# A target bulk modulus in crystals that contain lithium

Which of these 9 crystals that contain lithium has a bulk modulus of 61.19 GPa, within 2.00 GPa? We'll check them one by one, using PET-OMAD-S+D3(BJ) in UPET 0.3.1. The table below shows the formation energy for each candidate. We have these from earlier calculations.

```
candidate           formation energy (eV/atom)
LiAlSi2N4 (I-4)                         -1.398
LiBr (wurtzite)                         -1.740
LiInCd2Se4 (I-42m)                      -0.642
NaLi2As (Heusler)                       -0.678
LiGaSe2 (P-3m1)                         -0.797
NaLiCl2 (P4/mmm)                        -1.925
LiBr (zinc blende)                      -1.738
LiBr (rock salt)                        -1.797
Li5AgCl6 (C2/m)                         -1.712
```

In crystals that contain lithium, earlier results link the two. A higher formation energy mostly means a higher bulk modulus. We let that steer the choice. First candidate: LiBr (rock salt). Result: 30.63 GPa. Too low. So next we want a higher formation energy. That's LiAlSi2N4, at -1.398 eV/atom. It gives 190.41 GPa. Put a straight line through the last two results. It puts the target at a formation energy of about -1.721 eV/atom. Of those left, Li5AgCl6 comes closest, at -1.712 eV/atom. It gives 42.84 GPa. Here is where the search stands after three runs. Going by the results and the rule that guided us, the crystal we want should have a formation energy between -1.712 eV/atom and -1.398 eV/atom. No candidate left to try sits in that window. The closest result was for Li5AgCl6, with 42.84 GPa.